Among 15 crystals of four elements, we seek one whose effective electron mass is 0.38 mₑ within 0.02 mₑ, calculating candidates one by one with PBEsol in VASP. For each candidate, the band gap is known from earlier calculations and appears in the following table.

| candidate | structure | band gap (eV) |
|---|---|---|
| CaCu2SnSe4 | I-42m | 0.310 |
| Y2GaTlO6 | R3 | 1.602 |
| Hf2SiSnO8 | Imm2 | 2.493 |
| Ba3ZrHfO7 | I4mm | 3.208 |
| ZnSi2GeO6 | R3 | 3.137 |
| LiScPb2O6 | P-31m | 1.474 |
| CaMg2SbAs | P-3m1 | 0.887 |
| Sc3Al4GaN8 | Cm | 3.120 |
| Ga3CuP2S2 | P-4m2 | 0.708 |
| Y2Sc2Al3N7 | Cm | 0.883 |
| GaInBi2O6 | R3 | 1.626 |
| Sr2ZrHfO6 | P4mm | 3.428 |
| Ca2MgP2O8 | R-3m | 4.865 |
| LaAl2Ga5O12 | R3 | 2.596 |
| Mg2ZnHgSe4 | Cm | 0.926 |

Earlier results show a trend among crystals of four elements: the band gap and the effective electron mass mostly rise together, so a larger band gap points to a larger effective electron mass. The candidates are chosen accordingly. The search opens with Ba3ZrHfO7, at 0.52 mₑ. A value that is too high calls for a smaller band gap, so Hf2SiSnO8, whose band gap is 2.493 eV, is calculated next, giving 0.38 mₑ. Hf2SiSnO8 meets the target with 0.38 mₑ, after two runs.